Which of the crystals that contain rhodium has the wanted longitudinal speed of sound?

We search 8 crystals that contain rhodium for a longitudinal speed of sound of 6.053 km/s, within 0.070 km/s, calculating one candidate after another with PBEsol as implemented in SIESTA. Each candidate's volume per atom has been calculated before, and the values are gathered here.

| candidate | structure | volume per atom (Å³) |
|---|---|---|
| RhSi | P2_13 | 12.863 |
| In2Rh | antifluorite | 20.970 |
| YRh3B | Pm-3m | 14.396 |
| Cu2AgRh | P2/m | 13.406 |
| CuAg2Rh | Cmmm | 14.660 |
| CuRh3 | Pmmm | 13.141 |
| TaCo2Rh | P4/mmm | 12.532 |
| AlRh | CsCl type | 13.247 |

Earlier work on crystals that contain rhodium suggests a helpful rule for them: where the volume per atom is larger, the longitudinal speed of sound is mostly lower. This guides the choice.

Our first calculation, for YRh3B, yields 5.851 km/s. The value falls short, so we move to Cu2AgRh, with a smaller volume per atom of 13.406 Å³, and obtain 4.995 km/s. Contrary to expectation, Cu2AgRh takes us further from the target. The volume per atom is evidently not the whole story, and the search continues. Since the result is below the target, the next candidate should have a smaller volume per atom. We pick TaCo2Rh (12.532 Å³), which gives 6.058 km/s. That makes it the crystal the search was after, and it ends after three runs.